### Value of strain along [110] under uniaxial stress giving a required minimum direct gap for ZrSO (P4/nmm)

Sought: the strain along [110] under uniaxial stress at which ZrSO (P4/nmm) has a minimum direct gap of 0.598 eV, within 0.005 eV. Calculated with LDA in Elk. The crystal structures had been relaxed with PBEsol before these calculations. Runs are possible only at the following settings: -3, -2, -1 and 0 %.

The search starts at -3 %, with a result of 0.488 eV. Because the first run, at the end of the range, already came out too low, the search moves to the remaining side and continues with -2 %: 0.521 eV. A linear estimate through the last two results gives about +0.3 %. Nearest available is 0 %: 0.595 eV. The result is within the tolerance, and the search stops.

The table below gives every run in order of execution.

```
strain (%)  minimum direct gap (eV)
-3                            0.488
-2                            0.521
0                             0.595
```